Among 10 crystals of space group R3m, the one with a minimum direct gap of 2.281 eV, within 0.200 eV, was sought. The minimum direct gap was calculated for one candidate at a time with r2SCAN in the unnamed code. Relaxation of the crystal structures had been carried out with PBEsol before these calculations.

The candidates are listed below together with their known mean atomic mass.

\begin{tabular}{lr}
\hline
candidate & mean atomic mass (u) \\
\hline
LuYO2F2 & 55.6 \\
Mg2Zn3O5 & 32.5 \\
Ca2ClF3 & 28.8 \\
AlGa4P5 & 46.1 \\
GeSn4Te2S3 & 89.9 \\
Sr2ClF3 & 44.6 \\
HfGeN2 & 69.8 \\
Ba2ClF3 & 61.2 \\
Cu4PbP10 & 51.4 \\
GaIn4P5 & 68.4 \\
\hline
\end{tabular}

For crystals of space group R3m, earlier results indicate that the minimum direct gap is mostly smaller where the mean atomic mass is higher. This was taken into account when the candidates were chosen.

A value of 1.065 eV was obtained for the first candidate, Cu4PbP10.

Too low a result led to the choice of a crystal with a lower mean atomic mass, namely AlGa4P5 (46.1 u), which yielded 2.204 eV.

The result matches the target of 2.281 eV, and the search among the crystals was ended.